At which strain along [11-20] under uniaxial stress does the maximum zone-centre phonon frequency without LO shift of YHSe (P-6m2) reach 1214 cm⁻¹, within 4 cm⁻¹? This is answered here by calculations with LDA in CP2K 2026.2. For reference, the available settings are -2.4, -1.2, 0, +1.2 and +2.4 %, and no others.

The search starts at 0 %, with a result of 1137 cm⁻¹.
With the value too low and only one point so far, we add a run at -2.4 %, which gives 1215 cm⁻¹.
The result meets the target within the tolerance, which ends the search after two runs.